To find a Fermi velocity of 2.20 ×10⁵ m/s, within 0.20 ×10⁵ m/s, among 9 crystals of the Cu3Au type that contain nickel, I ran PBEsol calculations in SIESTA 5.4.2 for one candidate after another.

For each candidate, the volume per atom from earlier calculations is as follows.

```
candidate  volume per atom (Å³)
InNi3                     12.61
Cd3Ni                     17.31
Ni3Sn                     12.55
Ni3Sb                     12.50
Ni3Pt                     11.67
Al3Ni                     13.71
NiPd3                     13.62
GaNi3                     11.05
Mg3Ni                     17.35
```

The choice of the next candidate is guided by earlier results for crystals of the Cu3Au type that contain nickel, in which a larger volume per atom mostly coincided with a higher Fermi velocity.

1. The calculation for Ni3Sb, the first candidate, gives 2.61 ×10⁵ m/s.
2. That is too high, so the next candidate should have a smaller volume per atom: Ni3Pt, at 11.67 Å³. It gave 2.42 ×10⁵ m/s.
3. The value is too high. Moving to a smaller volume per atom, the next candidate was GaNi3, with 11.05 Å³, and it gave 2.31 ×10⁵ m/s.

That matches the target of 2.20 ×10⁵ m/s, so this crystal is the one looked for.